**On the strain along [001] under uniaxial stress at which BeCd4Te3Se2 (Cm) attains a set volume per atom**

The strain along [001] under uniaxial stress is to be found at which BeCd4Te3Se2 (Cm) has a volume per atom of 29.93 Å³, within 0.01 Å³. Calculations are done with r2SCAN in VASP. The available settings are limited to -2, -1, 0, +1 and +2 %.

First, 0 % is tried, giving 29.80 Å³. The value so far is too low. Since stretching a crystal usually gives it more volume, +1 % was run next. It gave 29.87 Å³. A linear estimate from the last two runs puts the target near +1.9 %. The closest setting available is +2 %, which gives 29.93 Å³. This is close enough to the target. The search was completed in three runs.